We want the strain along [001] under uniaxial stress at which BP (zinc blende) has a minimum direct gap of 3.305 eV, to within 0.008 eV, and we find it with PBE+D3(BJ) calculations in CP2K. Runs are possible at 0, +0.8, +1.6 and +2.4 %, and at no other settings.

The search opens at 0 %, with a result of 3.473 eV. The opening run sat at one end of the range of settings, and its value was too high. With only one direction left to explore, we move to +1.6 %, which produces 3.361 eV.

A linear estimate from the last two runs points to about +2.40 %. The nearest setting we can use is +2.4 %, and it gives 3.306 eV. With this result inside the tolerance, the search is complete after three runs.